Tuning the band gap of Ge3PbTe4 (R3m) by pressure

For Ge3PbTe4 (R3m), the pressure giving a band gap of 0.584 eV, within 0.007 eV, is located through r2SCAN calculations in VASP 6.6.1. Calculations can be set up at 0, 1, 2 and 3 GPa and at no other settings.

Run 1 is at 0 GPa: 0.731 eV. The first run already used a setting at the end of the range, and its value came out too high. That leaves only the settings on one side of it, so the next run uses 1 GPa. It gives 0.692 eV. A straight-line estimate gives about 3.8 GPa. The nearest setting, 3 GPa, yields 0.589 eV. The result lies within the tolerance, and no further runs are needed.